Using PBE in the unnamed code, we looked for the share of Sr replaced by Ba at which the lattice parameter a of Sr (bcc) comes to 4.8977 Å, allowing a deviation of 0.0100 Å. The available runs are restricted to 0, 25, 50, 75 and 100 %, and intermediate settings were not computed.

We started at 25 %, which gives 4.8281 Å.

This is too low, and since one run does not show which way to go, we made a second run at 50 %, which gives 4.9032 Å.

The target, 4.8977 Å, is thus reached within the tolerance after two runs, and the search ends.

By interpolation between the runs, 4.8977 Å itself corresponds to about 48.2 %.